Goal: find which of 11 indium-doped crystals has a change in volume per atom of 4.92 %, within 0.10 %. We calculate the change in volume per atom one candidate at a time with PBE in Quantum ESPRESSO 7.5. The table lists the distance to the site's neighbours of every candidate, taken from earlier calculations.

```
candidate,crystal structure,defect,mean distance to neighbours (Å)
ZnCd2S3,P3m1,"In-doped, cell of 24 atoms",2.56
RhO2,P4_2/mnm,"In-doped, cell of 24 atoms",2.10
WSi2,I4/mmm,"In-doped, cell of 27 atoms",2.72
HgPd,P4/mmm,"In-doped, cell of 32 atoms",2.93
ZnCdHgS3,P3m1,"In-doped, +2% biaxial strain in the (0001) plane, cell of 24 atoms",2.59
ZnCdSe2,R3m,"In-doped, cell of 28 atoms",2.74
ZnTe,zinc blende,"In-doped, cell of 32 atoms",2.94
HfTaAlC,P-3m1,"In-doped, cell of 32 atoms",3.09
ScF3,ReO3 type,"In-doped, cell of 32 atoms",2.07
MgSiN2,R-3m,"In-doped, cell of 28 atoms",2.30
Sr2TlAsI2,P-6m2,"In-doped, +0.75% biaxial strain in the (0001) plane, cell of 24 atoms",3.54
```

The choice follows a trend from earlier results: in indium-doped crystals, the distance to the site's neighbours and change in volume per atom mostly move in opposite directions, so a larger distance to the site's neighbours points to a smaller change in volume per atom. We begin the search at In-doped ZnTe, which yields 2.60 %. The result lies below the target. Next is In-doped MgSiN2, whose distance to the site's neighbours is smaller (2.30 Å), and it yields 4.92 %. This crystal fits 4.92 %, so the search closes after two runs.